## Determination of the biaxial strain in the (100) plane that yields a prescribed density in Si3Ge (P2/m)

For Si3Ge (P2/m), the biaxial strain in the (100) plane giving a density of 3.250 g/cm³ within 0.006 g/cm³ is searched for, using r2SCAN as implemented in GPAW. The settings considered here are restricted to -2.4, -1.6, -0.8 and 0 %.

The first run, at 0 %, yields 3.128 g/cm³. It is known that stretching a crystal usually lowers its density. With the current value too low, the calculation was therefore repeated at -0.8 %, which yielded 3.168 g/cm³. From a straight line through the two most recent results, the target is expected at about -2.44 %. The run is made at -2.4 %, the nearest available setting, and gives 3.250 g/cm³. With this value, the target of 3.250 g/cm³ is met within the tolerance, so the search was ended after three runs.

The calculations are summarised below in the order of their execution.

\begin{tabular}{lr}
\hline
strain (\%) & density (g/cm³) \\
\hline
0 & 3.128 \\
-0.8 & 3.168 \\
-2.4 & 3.250 \\
\hline
\end{tabular}